At which pressure does the change in volume per atom of NaN3 (R-3m) reach -23.0 %, within 0.7 %? Calculations with PET-OMAD-S in UPET are used to find out. The accessible settings are limited to 2.5, 5, 7.5 and 10 GPa.

At 2.5 GPa, the starting point, the result is -9.0 %.

A value too high at the extreme setting leaves settings on one side only. Of these, 7.5 GPa comes next. Its result is -18.9 %.

A linear estimate from the last two results puts the target near 9.6 GPa. The closest setting available, 10 GPa, gives -22.8 %.

With the target at -23.0 %, the result falls within the tolerance. The search therefore stops.